The aim is to identify the pressure for which GaInGe2Te5 (P3m1) exhibits a density of 6.313 g/cm³ within 0.020 g/cm³. The calculations employ rVV10 as implemented in the unnamed plane-wave code. Calculations could be carried out only at 0, 1, 2 and 3 GPa.

We begin at 0 GPa, which gives 6.011 g/cm³.
The current value is too low. As pressure raises the density, the appropriate next setting is 2 GPa, for which the calculation returned 6.316 g/cm³.
The value thus meets the target of 6.313 g/cm³ within the stated tolerance, and the search ends here after two runs.